## CdS (wurtzite): setting the lattice parameter c by share of S replaced by Br

Using VASP with PBE, we look for the share of S replaced by Br at which the lattice parameter c of CdS (wurtzite) comes to 6.9207 Å, to within 0.0300 Å. Runs are possible only at 0, 5.56, 12.5 and 25 %.

Starting at 0 % yields 6.8356 Å.

With the first run at a limit of the range and its value too low, the remaining choices all lie on one side. The run at 5.56 % yields 6.9090 Å.

The target of 6.9207 Å is met within the tolerance, and the search is complete after two runs.